## Finding the strain along [1-100] under uniaxial stress that gives NaLiTa2O6 (R3) the wanted density

The aim is to find the strain along [1-100] under uniaxial stress at which NaLiTa2O6 (R3) reaches a density of 6.773 g/cm³, to within 0.010 g/cm³. We use MACE-MPA-0 calculations, run in MACE. The settings we can compute are limited to -3, -1.5, 0, +1.5 and +3 %.

To begin with, we calculate at 0 % and get 6.914 g/cm³.

So far the result is too high. We know that stretching a crystal usually lowers its density, and that points the search toward +1.5 %. The run with +1.5 % gave 6.848 g/cm³.

From a straight line through the two latest points, the target should lie near +3.2 %. At +3 %, the nearest available setting, we get 6.777 g/cm³.

This meets the target of 6.773 g/cm³ within the tolerance, so no further runs are needed.

The table below lists every run from this section in the order it was carried out.

| strain (%) | density (g/cm³) |
|---|---|
| 0 | 6.914 |
| 1.5 | 6.848 |
| 3 | 6.777 |